### Crystals of space group I4_1/amd screened by formation energy

This search looked among 15 crystals of space group I4_1/amd for one with a formation energy of -2.904 eV/atom, within 0.100 eV/atom. Candidates were calculated one after another using r2SCAN in VASP.

Earlier calculations had already given the mean nearest-neighbour distance for every candidate, as shown in the following table.

```
candidate  mean nearest-neighbour distance (Å)
TiO2                                     1.938
CaCu2O2                                  1.933
Cu2PbO2                                  1.968
PaYO4                                    2.302
ThSi2                                    2.646
YVSe4                                    2.370
ScAsO4                                   1.769
SrSi2                                    2.612
LuVSe4                                   2.358
SiO2                                     1.760
SiGe2                                    2.408
TiNbN2                                   2.131
LiSbS2                                   2.706
CaSi2                                    2.556
LiGaO2                                   1.971
```

Candidates were chosen using a trend seen in earlier results for crystals of space group I4_1/amd, where a larger mean nearest-neighbour distance mostly came with a higher formation energy.

The search began with CaCu2O2, whose formation energy came out as -1.563 eV/atom. Being too high, this pointed to a crystal with a smaller mean nearest-neighbour distance. The choice was SiO2, with 1.760 Å, and it gave -2.847 eV/atom. This crystal satisfied the target within the tolerance, and no further candidates were checked.